Among 10 crystals of space group P3m1, one is to be found whose band gap equals 1.02 eV within a tolerance of 0.10 eV. The candidates are calculated one after another, with G0W0@LDA in ABINIT 10.8.3. The geometries were taken from an earlier relaxation carried out with PBEsol. The mean atomic mass of each candidate is already known and is listed below.

```json
[
  {"candidate": "Al2GaP3", "mean atomic mass (u)": 36.1},
  {"candidate": "Al2GaSb3", "mean atomic mass (u)": 81.5},
  {"candidate": "Al3SbAs2", "mean atomic mass (u)": 58.8},
  {"candidate": "GaAlN2", "mean atomic mass (u)": 31.2},
  {"candidate": "CaMg2BiP", "mean atomic mass (u)": 65.7},
  {"candidate": "ScAlInN3", "mean atomic mass (u)": 38.1},
  {"candidate": "HgPbSeS", "mean atomic mass (u)": 129.7},
  {"candidate": "Al2GaN3", "mean atomic mass (u)": 27.6},
  {"candidate": "Al2GaAs3", "mean atomic mass (u)": 58.1},
  {"candidate": "Al3Sb2As", "mean atomic mass (u)": 66.6}
]
```

Earlier results for crystals of space group P3m1 show a tendency for a higher mean atomic mass to go with a smaller band gap, and this tendency guides the search.

The first candidate chosen is ScAlInN3. Its band gap is calculated as 2.88 eV.

Since the result exceeds the target, the next candidate should have a higher mean atomic mass. Al2GaSb3 is chosen (81.5 u), and 0.99 eV is obtained.

The crystal sought has thus been found, after two runs.